This section searches for the biaxial strain in the (001) plane at which KIn2SbC (P4mm) has a density of 4.618 g/cm³, within 0.007 g/cm³. The runs use r2SCAN in VASP 6.6.1. The data set covers -1.5, 0, +1.5 and +3 % and no intermediate settings.

Starting at 0 % gives a value of 4.733 g/cm³. The value so far is too high. Since stretching a crystal usually lowers its density, the next run uses +3 %, which gives 4.621 g/cm³. That result is close enough to 4.618 g/cm³, and the search stops after two runs.